# Tuning the volume per atom of Ba2TaBiO6 (P4/mmm) by pressure

Target: a volume per atom of 15.1 Å³ for Ba2TaBiO6 (P4/mmm), within 0.1 Å³. Calculations with r2SCAN in VASP 6.6.1 search over pressure. Only the settings 0, 2.5, 5 and 7.5 GPa are available for runs.

A first calculation at 0 GPa yields 15.9 Å³. Because pressure lowers the volume per atom, a value that is too high points to 5 GPa. That setting gives 15.3 Å³. The last two runs, joined by a straight line, point to about 6.7 GPa. 7.5 GPa is the closest available and gives 15.1 Å³. The result lies within tolerance, and the search is complete after three runs.